The task is to find the share of I replaced by Br at which Na2ReI6 (single layer) has a band gap of 0.962 eV, within 0.010 eV. Calculations with PBEsol, run in CP2K 2026.2, provide the answer. The available runs cover 0, 33.3, 50, 83.3 and 100 % and nothing in between.

The search opens at 0 %, where the result is 0.916 eV.

The search began at one boundary of the settings, where the value proved too low. Moving to the only side left, it tries 33.3 % and finds 0.919 eV.

The last step was in the right direction but too small. Pushing on to 83.3 % gives 1.052 eV.

A linear estimate based on the last two runs lands at about 49 %, so the next run uses 50 %, the nearest available setting. It gives 0.958 eV.

This lies close enough to the target to end the search.